At which strain along [0001] under uniaxial stress does the mean nearest-neighbour distance of CuAg (R-3m) reach 2.7645 Å, within 0.0020 Å? I answer this with MACE-MPA-0 calculations in MACE. Available settings: -1.5, -0.75, 0, +0.75 and +1.5 %. Calculations at other settings are not possible.

The first run, at 0 %, gives 2.7535 Å. Result so far: too low. It is known that stretching a crystal usually moves its atoms apart, which points to +0.75 %. That run gives 2.7651 Å. That is within the tolerance, so the search ends here.